Calculations with r2SCAN in the unnamed code serve to establish the thickness of a film with (100) faces at which ThSeO (P4/nmm) attains an ionisation energy of 4.912 eV, within 0.030 eV. The available runs are restricted to the settings 4, 6, 8 and 10 Å.

The search starts at 10 Å, where the result is 4.502 eV.

Because the initial run was made at the extreme setting and its value was too low, the search could continue in one direction only. At 6 Å the value is 4.918 eV.

With 4.918 eV at 6 Å, the target of 4.912 eV is met. In total, two runs were needed.